### Choosing the biaxial strain in the (001) plane that gives Cs2ZrI6 (Fm-3m) a wanted mean nearest-neighbour distance

At which biaxial strain in the (001) plane does the mean nearest-neighbour distance of Cs2ZrI6 (Fm-3m) come to 3.1037 Å, within 0.0009 Å? This is answered with calculations in VASP 6.6.1, using PBEsol. We can run calculations at the following settings only: -1.6, -0.8, 0, +0.8 and +1.6 %.

We begin with a run at 0 %. This gives 3.1213 Å. The last value was too high. It is known that stretching a crystal usually moves its atoms apart. We therefore try -0.8 %. With this setting the result is 3.1126 Å. The last two runs define a straight line. That line meets the target at about -1.62 %. The next run is at the nearest available setting, -1.6 %, and gives 3.1037 Å. This is within the tolerance of the target. The search stops here.